# Finding the pressure at which MgHgPb3Te5 (R3m) attains a target volume per atom

To find the pressure that gives MgHgPb3Te5 (R3m) a volume per atom of 29.0 Å³ within 0.2 Å³, I ran a series of rSCAN calculations with VASP. I could run the calculations only at the following settings: 0, 2, 4 and 6 GPa.

A first run at 0 GPa resulted in 32.0 Å³.
It is known that pressure lowers the volume per atom. Because the current value was too high, this pointed to 2 GPa as the next setting, and the run there gave 30.7 Å³.
The last two runs, joined by a straight line, point to about 4.6 GPa. I therefore calculated at 4 GPa and obtained 29.6 Å³.
According to a linear estimate, the target lies at about 5.1 GPa. The run at 6 GPa, as close to this as the settings allow, gave 28.7 Å³.
The search ended without a match. The target of 29.0 Å³ falls between the results for the neighbouring settings 4 GPa and 6 GPa, but both lie outside the tolerance. I report 6 GPa as the closest, at 28.7 Å³, and linear interpolation places the target near 5.3 GPa.